At which strain along [010] under uniaxial stress does the density of states near the Fermi level of TiAl2CoNi2 (Amm2) reach 0.59 states/eV per atom, within 0.01 states/eV per atom? Calculations with LDA in VASP answer this. The geometry of each crystal was taken from a previous relaxation with r2SCAN. Keep in mind that the crystal can be computed at -1.6, -0.8, 0, +0.8 and +1.6 % only.

A first run is made at 0 %, and it gives 0.63 states/eV per atom.
This is too high, and a single run does not show which way to go, so a second run is made at +1.6 %. It gives 0.69 states/eV per atom.
A straight line through the last two runs reaches the target at about -1.07 %. The nearest available setting is -0.8 %, which gives 0.61 states/eV per atom.
A linear estimate based on the last two runs gives about -1.40 %. Running at the nearest setting, -1.6 %, yields 0.59 states/eV per atom.
That result is close enough to 0.59 states/eV per atom, and the search stops after four runs.